The task: find the biaxial strain in the (010) plane at which the minimum direct gap of Ge2SeS (Pmn2_1) comes to 2.119 eV, within 0.010 eV. The runs use PBE0@PBE in GPAW. Before these calculations, the crystal structures had been relaxed with another method, rev-vdW-DF2. We may pick from -1.5, -1, -0.5 and 0 %. No other setting can be run.

Run one is at 0 %. It yields 2.378 eV. Because the first run sat at the end of the range and came out too high, only one side can be searched. −0.5 % is tried next. It yields 2.284 eV. Draw a straight line through the last two results. It hits the target at about −1.38 %. We run the nearest setting, −1.5 %, and get 2.125 eV. It meets the tolerance. In total the search took three runs.

The next table collects the runs described above. Their order is the order in which they were made.

| strain (%) | minimum direct gap (eV) |
|---|---|
| 0 | 2.378 |
| −0.5 | 2.284 |
| −1.5 | 2.125 |